Which of the crystals that contain arsenic comes closest to the wanted maximum zone-centre phonon frequency without LO shift

Among 12 crystals that contain arsenic, one is sought whose maximum zone-centre phonon frequency without LO shift equals 752.27 cm⁻¹ to within 9.00 cm⁻¹. Candidates are calculated one by one with PET-MAD-S 1.6 in UPET 0.3.1.

Values of the volume per atom from earlier calculations are given below for all candidates.

| candidate | volume per atom (Å³) |
|---|---|
| AlAs (wurtzite) | 22.95 |
| Ga2In2Sb3As (Pm) | 30.28 |
| BaCu2AsP (I4mm) | 19.98 |
| TaAs (I4_1md) | 17.33 |
| AlB3AsP3 (P3m1) | 14.11 |
| In8SbAsP6 (Cm) | 27.07 |
| NaBeAs (half-Heusler) | 16.42 |
| Al5As4P (Imm2) | 22.43 |
| InAs (wurtzite) | 28.41 |
| TaNbAs2 (Imm2) | 17.47 |
| AlIn2As2P (Cm) | 25.54 |
| Nb6AlAs (Pm-3) | 17.25 |

Among crystals that contain arsenic, a larger volume per atom has mostly gone with a lower maximum zone-centre phonon frequency without LO shift in earlier results. The choice of candidates follows this.

Starting with InAs, the result is 210.01 cm⁻¹. The result falls short of the target. The next candidate should have a smaller volume per atom, and AlB3AsP3, at 14.11 Å³, is chosen. It yields 749.25 cm⁻¹. This crystal is the one sought, and the search ends.